# Finding the biaxial strain in the (0001) plane that gives ZnS (P6_3mc) the wanted volume per atom

To find out at which biaxial strain in the (0001) plane the volume per atom of ZnS (P6_3mc) equals 19.331 Å³ within 0.050 Å³, a series of PBEsol runs was made in VASP. We only have calculations at 0, +1, +2 and +3 %, so those are the settings to choose from.

The first run, at +3 %, gives 20.041 Å³. The value so far is too high. Since stretching a crystal usually gives it more volume, the next setting to try is +2 %, which gives 19.764 Å³. The last two points, joined by a straight line, hit the target at about +0.4 %. At 0 %, the nearest setting on offer, the result is 19.242 Å³. The target lies between the results at 0 % and +2 %, so the next run is at +1 %, in between. It gives 19.489 Å³. This search has no setting that works. The target of 19.331 Å³ sits between the results for 0 % and +1 %, which are next to each other among the available settings, and neither is close enough. Of the two, 0 % comes nearest with 19.242 Å³. A linear interpolation gives about +0.4 % for the target.